Using LDA in SIESTA, calculate the band gap of 9 crystals that contain indium one by one until one comes to 0.665 eV within 0.060 eV. Geometries: taken from a prior relaxation with PBE.

Before starting, the mean atomic mass of each crystal is available, as follows.

```
candidate     structure  mean atomic mass (u)
GaInCo2Cu2        P-6m2                 71.58
AlGaInBN4            Pm                 34.80
In8Ni3Ag           P422                100.21
Al2InN3           P-3m1                 35.13
Ga5InP6              Cm                 54.11
InAlN2           Pmn2_1                 42.45
InBi             P4/nmm                161.90
AlInP2            P-4m2                 50.94
Al2Ga3In3Sb8       P3m1                 98.85
```

Within crystals that contain indium, earlier results suggest that a higher mean atomic mass mostly means a smaller band gap. Candidates picked with that in mind.

1. Started with In8Ni3Ag. Its band gap comes out at 0.000 eV.
2. That is below the target. Moved to a lower mean atomic mass with GaInCo2Cu2, at 71.58 u. Result: 0.000 eV.
3. The value is too low, so the next pick has a lower mean atomic mass. Al2InN3, with 35.13 u, gives 2.095 eV.
4. A straight line through the last two results puts the target at a mean atomic mass of about 60.01 u. Nearest of those left is Ga5InP6, at 54.11 u, and it gives 1.037 eV.

No crystal found. From what has been calculated, and from the rule the search followed, a suitable crystal ought to have a mean atomic mass somewhere between 54.11 u and 71.58 u. None of the candidates not yet tried sits in that interval. The nearest value obtained was that of Ga5InP6, 1.037 eV.